We look for the pressure that gives YPbPI2 (P-6m2) a maximum zone-centre phonon frequency without LO shift of 393.69 cm⁻¹, within 3.00 cm⁻¹. Each run is a PBE+D3(BJ) calculation in the unnamed code. Runs were possible at a fixed set of settings only. These were 0, 2, 4 and 6 GPa.

We start at 0 GPa. The result is 345.86 cm⁻¹. With 4 GPa, the value is 395.07 cm⁻¹. This setting comes next because the first run, at one end of the range, gave a value that was too low. Only one side was left to try.

The result at 4 GPa, 395.07 cm⁻¹, is within range of 393.69 cm⁻¹. So 4 GPa is the answer, after two runs. Between the runs, interpolation places the exact target of 393.69 cm⁻¹ at around 3.89 GPa.